Using GLLB-SC in GPAW 26.7.0, we determine at which biaxial strain in the (010) plane the band gap of Hf2SnPbO6 (Amm2) comes to 4.11 eV, within 0.01 eV. Before these calculations, the structures had been relaxed with another method, r2SCAN. The data set covers the settings -1, 0, +1 and +2 % and no others.

We begin at 0 %, where the calculation gives 4.16 eV. That lies too high. To learn which way the value moves, a second run is made at +2 %. It gives 4.24 eV. From the last two runs, a linear estimate places the target at roughly −1.2 %. The next run is at −1 %, the closest available setting, and yields 4.11 eV. This is within the tolerance, so the search ends here.